Aim: find the pressure at which Ga2O3 (R-3c) has a band gap of 4.588 eV, within 0.020 eV. The runs use mBJ in VASP. Before these calculations, all structures were relaxed with PBE. For reference, the available settings are 0, 1.5, 3 and 6 GPa, and no others.

A first calculation at 3 GPa comes out at 4.668 eV. Too high so far. A second run at 6 GPa is needed to see which way to move. Result: 4.814 eV.

The last two runs, joined by a straight line, point to roughly 1.4 GPa. Running at 1.5 GPa, the nearest available, gives 4.591 eV. That is near enough to 4.588 eV. Search finished after three runs.